# Setting the volume per atom of Li3In2 (R-3m) by biaxial strain in the (0001) plane

For Li3In2 (R-3m), the biaxial strain in the (0001) plane is varied until the volume per atom equals 18.208 Å³ within 0.030 Å³. Each run is a PBEsol calculation in VASP 6.6.1. Only the settings -1, -0.5, 0, +0.5 and +1 % can be run.

Starting at +0.5 %, the calculation gives 18.560 Å³.

Stretching a crystal usually gives it more volume. With the value too high, this points to −0.5 % as the next setting. Result: 18.220 Å³.

The result meets the target of 18.208 Å³ within tolerance. The search ends after two runs.